The density of states near the Fermi level of crystals of space group P4/mmm that contain tin: a search for a wanted value

Among 12 crystals of space group P4/mmm that contain tin, we look for one whose density of states near the Fermi level is 0.546 states/eV per atom, to within 0.020 states/eV per atom. Each candidate is calculated separately with PBE, using FLEUR.

We already know the mean atomic mass of each crystal, and the table gives these values.

```
candidate   mean atomic mass (u)
Ni2AuSn                   108.27
Cu6AuSn                    87.12
TiSnSO2                    46.13
NbSn2SbO6                  54.81
Ni4AgAuSn2                 97.13
Rb2Sn2O5                   54.26
SrAl2SnO6                  35.63
RuSnPb2O6                  73.02
Cu6PdSn                    75.80
K2HgSnCl6                  61.02
InCu6Sn                    76.85
ZnPt6Sn                   169.32
```

The choice is guided by what earlier results show for crystals of space group P4/mmm that contain tin. Within this group, a higher mean atomic mass mostly comes with a higher density of states near the Fermi level. We begin with Rb2Sn2O5, which gives 0.109 states/eV per atom. This is too low, so we turn to a crystal with a higher mean atomic mass: Ni2AuSn, whose mean atomic mass is 108.27 u. It gives 0.631 states/eV per atom. A linear estimate gives a mean atomic mass of about 99.48 u. Among the remaining candidates, Ni4AgAuSn2 comes closest at 97.13 u. It gives 0.556 states/eV per atom. This is close enough to the target, so we have found the crystal in question.